Tuning the volume per atom of YBiTe3 (R3m) by biaxial strain in the (0001) plane

Question: at which biaxial strain in the (0001) plane does the volume per atom of YBiTe3 (R3m) reach 33.75 Å³, within 0.05 Å³? The answer is obtained from PBE+D3(BJ) calculations in VASP. Calculations are available only at -0.8, 0, +0.8 and +1.6 %.

An initial calculation at 0 % gives 33.16 Å³. It is known that stretching a crystal usually gives it more volume. As the value so far is too low, the search continued with +0.8 %. The result was 33.47 Å³. The straight line through the previous two results meets the target at roughly +1.52 %, so the next run is at +1.6 %, the closest setting available. It gives 33.78 Å³. This is within the tolerance of the target, and the search ends.